**Tuning the volume per atom of WMo3N2 (Imm2) by biaxial strain in the (001) plane**

We look for the biaxial strain in the (001) plane that brings the volume per atom of WMo3N2 (Imm2) to 12.368 Å³, to within 0.010 Å³, calculating with PBE in SIESTA. Calculations were possible only at -1.5, 0, +1.5 and +3 %.

At 0 %, the first calculation gives 12.289 Å³. The value so far is too low. Since stretching a crystal usually gives it more volume, the next setting should lie on the side that corrects this, so we try +3 %, which gives 12.426 Å³. From the last two runs, a linear estimate gives about +1.7 %. We take the nearest available setting, +1.5 %, and obtain 12.361 Å³. The result is within the tolerance, so the search is complete after three runs in total.